# Selecting from films that contain manganese by net spin moment per atom

The task is to find, among 10 films that contain manganese, a crystal whose net spin moment per atom is 1.043 μB, to within 0.050 μB. Each candidate is calculated in turn with LDA (VWN) in FLEUR. Before these calculations, the structures had been relaxed with another method, PBE.

The following table shows the density of states near the Fermi level of the candidates, as found in earlier calculations.

```
candidate        crystal structure                    film  DOS within 0.2 eV of the Fermi level (states/eV per atom)
MnAlAu2(110)               Heusler                   6.8 Å                                                       0.51
MnFeNi2(110)                  Pmmm                   8.3 Å                                                       0.88
MnSb4(110)                       –  8 Å, Sb at the surface                                                       0.59
MnFe2CoNi2(001)               P2/m                   6.1 Å                                                       0.90
MnPt3(111)              Cu3Au type                   6.8 Å                                                       1.17
MnFeO2(001)               I4_1/amd                   8.9 Å                                                       0.68
MnCu5(001)                    P2/m                  12.7 Å                                                       0.48
MnBiSb3(110)                     –  8 Å, Bi at the surface                                                       0.66
MnP(100)                         –   8 Å, P at the surface                                                       0.87
Mn3P2Te(100)                     –  8 Å, Te at the surface                                                       0.80
```

The choice is guided by earlier results for films that contain manganese. In these, a higher density of states near the Fermi level mostly comes with a larger net spin moment per atom. The search starts with MnFeO2(001), which gives 2.113 μB. This is too high, so a crystal with a lower density of states near the Fermi level comes next: MnCu5(001), with 0.48 states/eV per atom. It gives 0.612 μB. A straight line through the last two results puts the target at a density of states near the Fermi level of about 0.54 states/eV per atom. Of the remaining candidates, MnAlAu2(110) comes nearest, with 0.51 states/eV per atom, and gives 1.042 μB. This crystal therefore meets the target, and the search stops after three runs.